### Finding the right strain along [001] under uniaxial stress for a target minimum direct gap of BaSrZr2O6 (Pmm2)

At what strain along [001] under uniaxial stress is the minimum direct gap of BaSrZr2O6 (Pmm2) equal to 3.40 eV, within 0.02 eV? We settle this with LDA calculations in SIESTA. The geometries come from an earlier relaxation with PBEsol. Only the settings -3, -1.5, 0, +1.5 and +3 % can actually be computed here.

A first run at +1.5 % comes out at 3.50 eV. The value is too high, and one run alone does not show the direction, so we add a run at +3 %. Result: 3.62 eV.

Drawing a straight line through the last two results, we expect the target at about +0.2 %. At 0 %, the nearest setting we can use, the result is 3.41 eV. That is within the tolerance, so the search ends here after three runs.

For reference, every run from this section is collected in the following table, from first to last.

```
strain (%)  minimum direct gap (eV)
1.5                            3.50
3                              3.62
0                              3.41
```